Calculations with PBE, run in the unnamed plane-wave code, can tell us at which pressure the volume per atom of Ti2Pb2P3Cl3 (P-6m2) comes to 20.615 Å³, within a tolerance of 0.030 Å³. Only the following settings can be computed: 0, 0.5, 1 and 1.5 GPa.

We begin at 0 GPa, which gives 21.302 Å³.
The value so far is too high. Since pressure lowers the volume per atom, the next setting to try is 0.5 GPa, on the side this points to. It gives 21.056 Å³.
Following a straight line through the latest two runs leads to roughly 1.40 GPa. At 1.5 GPa, the closest setting, the value is 20.631 Å³.
This result is within the tolerance, which brings the search to an end.